Target formation energy: a search over crystals of space group Pmn2_1

The aim is to find, among 13 crystals of space group Pmn2_1, one with a formation energy of -1.4806 eV/atom ± 0.0800 eV/atom. Candidates are calculated one by one with PBE in Quantum ESPRESSO 7.5.

The table below gives the known mean atomic mass for each candidate.

```
candidate,mean atomic mass (u)
Ca2SeSO6,28.7
AlNiPdBi,100.3
Al2SeS,41.2
NiPdSi2,55.3
TiNiSi2,40.7
ZnNiB,45.0
CoAgSi2,55.7
GaInP2,61.6
In2SeS,85.2
TiNbB2,40.6
ScAlN2,25.0
Ga2SeS,62.6
VWO4,49.8
```

The choice is guided by earlier results for crystals of space group Pmn2_1. In these, the formation energy is mostly higher where the mean atomic mass is higher.

1. We start with In2SeS, which gives -0.4966 eV/atom.
2. This is too high. A crystal with a lower mean atomic mass is next: CoAgSi2, with 55.7 u. It gives 0.0325 eV/atom.
3. The result for CoAgSi2 moved away from the target, against the rule of thumb. The mean atomic mass is not all that counts. The search continues. To bring the value down, a crystal with a lower mean atomic mass is chosen. This is ScAlN2 (25.0 u), which gives -1.5031 eV/atom.

That is within the tolerance, so this crystal is the one sought. The search took three runs.